# Which value of the pressure gives CdPbS2 (P3m1) the required lattice parameter c

The task: find the pressure at which CdPbS2 (P3m1) has a lattice parameter c of 7.800 Å, give or take 0.006 Å. Each trial is an r2SCAN calculation run in VASP. The available settings are limited to 0, 0.5, 1 and 2 GPa.

At 0 GPa, the first calculation gives 7.854 Å.

With the result too high, we use a piece of physics: pressure usually shortens the lattice parameters. That puts the next setting at 0.5 GPa, and the calculation gives 7.831 Å.

The last two runs define a straight line that meets the target at around 1.17 GPa. At 1 GPa, the closest setting, we get 7.811 Å.

Still short of the target after a step in the right direction. We try 2 GPa, further on, and get 7.781 Å.

Settings 1 GPa and 2 GPa sit next to each other and bracket the target of 7.800 Å, but both results fall outside the tolerance. So there is no setting to report, only the closest one, 1 GPa, which gives 7.811 Å. Interpolating linearly between the two gives an estimate of about 1.37 GPa.

All of the runs so far are collected in the following table, listed in the order they were made.

```
pressure (GPa)  c (Å)
0               7.854
0.5             7.831
1               7.811
2               7.781
```